### Selecting from crystals of space group P-4m2 that contain arsenic by target band gap

Calculations with HSE03 in VASP are run on one candidate at a time to find which of 8 crystals of space group P-4m2 that contain arsenic has a band gap of 0.247 eV, within 0.040 eV. The crystal structures had been relaxed beforehand with PBE. The table gives the known mean atomic mass for every candidate.

| candidate | mean atomic mass (u) |
|---|---|
| RbCd2Hg2As3 | 117.03 |
| Al2SbAs | 62.66 |
| B2AsN | 27.64 |
| B2SbAs | 54.58 |
| GaInAs2 | 83.60 |
| In2AsP | 83.88 |
| Ga2SbAs | 84.03 |
| AlInAs2 | 72.91 |

The choice is guided by earlier results for crystals of space group P-4m2 that contain arsenic: where the mean atomic mass is higher, the band gap is mostly smaller. A first calculation, for B2SbAs, gives 1.286 eV. The last result is too high, so a crystal with a higher mean atomic mass comes next: RbCd2Hg2As3, at 117.03 u. It gives 0.000 eV. The last result is too low, so a crystal with a lower mean atomic mass comes next: Ga2SbAs, at 84.03 u. It gives 0.243 eV. The result is close enough to the target, and the search among crystals stops here.